The aim is to find the strain along [1-100] under uniaxial stress at which the uniaxial stress of Zn8Se3S5 (P3m1) reaches -0.846 GPa, within 0.200 GPa. Calculations with Stillinger-Weber in LAMMPS are used to answer this. At settings other than -2, -1, +1 and +2 %, no runs could be done.

At +1 %, the first calculation gives 0.850 GPa. Up to this point the value was too high. It is known that more stretching needs more tensile stress, so the search moved to -2 % and obtained -1.627 GPa.

A straight line through the last two runs reaches the target at about -1.1 %. The nearest available setting is -1 %, which gives -0.819 GPa. The difference from the target is within the tolerance, and the search was complete after three runs.